This workflow searches for the biaxial strain in the (001) plane that brings the band gap of MgZr2O5 (Cmcm) to 4.207 eV (tolerance 0.010 eV). Each run is a PBEsol calculation in Quantum ESPRESSO. The workflow supports runs at the following settings only: -1.5, -0.75, 0, +0.75 and +1.5 %.

We start at 0 %, which gives 4.329 eV.

This is too high, and one run does not show which way to go, so a second run is made at +0.75 %. It gives 4.271 eV.

A linear estimate from the last two results puts the target at roughly +1.58 %, so the next run is at +1.5 %. It gives 4.209 eV.

The result is close enough to 4.207 eV, and the search stops here after three runs.